### Thickness of a film with (100) faces and the mean nearest-neighbour distance of SiC (Pmma)

Calculations with Tersoff in LAMMPS 22 Jul 2025 are used to determine the thickness of a film with (100) faces at which SiC (Pmma) has a mean nearest-neighbour distance of 1.773 Å, within 0.001 Å. Runs can be carried out at 4.5, 6, 7.5 and 9 Å, and at no other settings.

The first run, at 6 Å, gives 1.758 Å. Because the value falls short of the target and one run gives no direction, the next calculation is made at 4.5 Å, with the result 1.754 Å. Because the last change led away from the target, the next setting, 7.5 Å, lies on the other side. It gives 1.773 Å. The result is close enough to the target value of 1.773 Å, so the search ends after three runs.